## Si (diamond): finding the thickness of a hydrogen-capped film with (110) faces that gives a chosen ionisation energy

We seek the thickness of a hydrogen-capped film with (110) faces at which the ionisation energy of Si (diamond) comes to 4.833 eV, within 0.020 eV. Each run is a calculation with PBEsol in VASP. Calculations can be run only at the settings 3.8, 5.8, 7.7 and 9.6 Å.

A first calculation at 3.8 Å gives 5.080 eV. With the first run at the edge of the range and its value too high, one side of the range is closed. The next run is at 5.8 Å. Its value is 4.832 eV. This value is close enough to the target of 4.833 eV. No further run is needed.